### How the thickness of a film with (100) faces sets the surface energy of MgSiN2 (Pna2_1)

Using Quantum ESPRESSO with PBEsol, we search for the thickness of a film with (100) faces at which the surface energy of MgSiN2 (Pna2_1) equals 1.998 J/m² to within 0.008 J/m². For this question, results are available only for 5.3, 7.9, 10.6 and 13.2 Å.

At 10.6 Å, the first calculation yields 2.020 J/m².

Since the result is too high and one run does not show which way to move, a second run follows at 13.2 Å. It yields 2.025 J/m².

That took us further from the target, so we try 5.3 Å instead, on the other side, and obtain 1.862 J/m².

The target lies between the results at 5.3 Å and 10.6 Å, so we try 7.9 Å, which lies between them. It gives 1.994 J/m².

This value is close enough to the target, so the search is finished.